For Al2Ga2SbAs2P (Aem2), we look for the biaxial strain in the (010) plane that brings the band gap to 0.74 eV, within 0.04 eV. Each run uses HSE06 in VASP. We take the crystal structures as relaxed beforehand with r2SCAN, and compute everything here on top of them. We can only run calculations at -4.5, -3, -1.5 and 0 %, so those are the settings we have to work with.

Running first at 0 %, we get 1.47 eV. Starting at an end of the range, we get a value that is too high. That leaves one direction to search in. -3 % comes next and gives 1.10 eV. The value moves toward the target without reaching it. We step further to -4.5 % and get 0.73 eV. Close enough: the result sits within the tolerance, so the search ends here. We can interpolate between the runs to find where exactly 0.74 eV falls: at about -4.46 %.